Which share of Ag replaced by K brings AgCl (rock salt) to the set band gap

This search looks for the share of Ag replaced by K that brings the band gap of AgCl (rock salt) to 1.28 eV, within 0.10 eV, using PBEsol in VASP. Runs are possible only at 0, 25, 50, 75 and 100 %.

Starting at 25 %: 0.93 eV.

Too low. With one point the direction is unknown, so the next run is at 75 %, giving 1.75 eV.

The last two runs give a linear estimate of about 46 %. Nearest available: 50 %, with 1.26 eV.

Target reached within the tolerance after three runs, so no further runs are needed.